Among 10 crystals of space group I-4m2, we look for one with a band gap of 2.482 eV, to within 0.100 eV. Each candidate is calculated in turn with PBEsol+SOC, using GPAW. The structures used here were not relaxed with the same method. They had been relaxed earlier with PBEsol.

The mean atomic mass is already known for each candidate, as listed below.

| candidate | mean atomic mass (u) |
|---|---|
| ZrHfSe4 | 98 |
| Ge5Sn | 80 |
| ZrHfO4 | 56 |
| MgScSe2I | 71 |
| SiGe5 | 65 |
| ZrHfS4 | 66 |
| TiGeO4 | 31 |
| Si5Ge | 36 |
| Sc2AlInN4 | 36 |
| Ge5C | 63 |

We are guided by earlier results for crystals of space group I-4m2, in which those with a higher mean atomic mass mostly show a smaller band gap. The first candidate is SiGe5, and its band gap comes out as 0.253 eV. Too low. The next candidate, TiGeO4, has a lower mean atomic mass of 31 u and gives 2.507 eV. So this is the crystal in question, and no further candidates need to be checked.